I looked for the pressure at which the lattice parameter a of Cs2CuSbF6 (P4/mmm) reaches 4.28 Å, within 0.01 Å, by calculating it with PET-OMAD-S in UPET. Only 0, 2.5, 5 and 10 GPa can be used as settings.

Starting at 0 GPa, I obtain 4.38 Å. The value so far is too high. Since pressure usually shortens the lattice parameters, I moved to 5 GPa, which gave 4.34 Å. Drawing a straight line through the two most recent results puts the target at roughly 12.5 GPa. The nearest setting I can use is 10 GPa. It gives 4.28 Å. This is within the tolerance of the target, so I stopped the search here.